The aim is to identify which of 8 crystals of space group Pm has a band gap of 1.53 eV, to within 0.06 eV. The band gap is calculated with TPSS in VASP 6.6.1, one candidate at a time. Prior to these calculations, the crystal structures were relaxed with r2SCAN.

Values of the mean atomic mass, available beforehand for every candidate, are collected in the table below.

```
candidate   mean atomic mass (u)
TaNb2AsO10                  43.0
Mo2SiGe3                    73.0
TaNb2SbO10                  46.3
Al5InSb6                    81.7
ZrNbRu2Si2                  73.7
Pd4SiGe3                    84.0
TaNb2PO10                   39.8
CoNiPt2Si4                  77.5
```

For crystals of space group Pm, previous results suggest that the mean atomic mass and the band gap tend to move in opposite directions: those with a higher mean atomic mass mostly have a smaller band gap. This serves as a guide in the present search.

Starting with ZrNbRu2Si2, the calculated band gap is 0.00 eV. To raise the result, a candidate with a lower mean atomic mass is selected, namely TaNb2PO10 (39.8 u). It yields 1.54 eV. The result matches the target of 1.53 eV within the tolerance, so this crystal is identified as the one sought.